## Searching crystals that contain palladium for a given density

The question here is which of 11 crystals that contain palladium reaches a density of 5.4 g/cm³, within 0.1 g/cm³. Candidates are calculated one after the other with PBE, using VASP 6.6.1.

The search uses the mean atomic mass of each candidate, already known and given in this table.

```
candidate       structure  mean atomic mass (u)
PdIr4                C2/m                175.06
Cr6PdRuN2          P4/mmm                 54.75
Ni2Pd2SiGe3            Pm                 72.03
Fe8Co7Pd           P4/mmm                 60.36
CoPd3Si8             R-3m                 50.24
FeCo2Pd              P4mm                 70.03
Pd3PtSi4               Pm                 78.34
Mn2Ni6Pd3Pt          Pmm2                 81.36
YCdPd        half-Heusler                102.58
PdPtTe4              C2/m                135.32
NiPdGe2            Pmc2_1                 77.59
```

For crystals that contain palladium, the mean atomic mass and the density have mostly risen together in earlier results. Those with a higher mean atomic mass tend to have a higher density, and this guides the choice. First, PdPtTe4 is calculated. Its density is 8.8 g/cm³. The last result is too high, so a crystal with a lower mean atomic mass is next: YCdPd, whose mean atomic mass is 102.58 u. It gives 6.9 g/cm³. A linear estimate from the last two results places the target near a mean atomic mass of 76.73 u. The closest remaining candidate is NiPdGe2, at 77.59 u. It gives 8.5 g/cm³. The result for NiPdGe2 moved away from the target, against the rule of thumb. So the mean atomic mass is not all that counts, and the search continues. To bring the result down, the search picks a crystal with a lower mean atomic mass: CoPd3Si8 (50.24 u). It gives 5.4 g/cm³. This is the crystal that was looked for, found after four runs.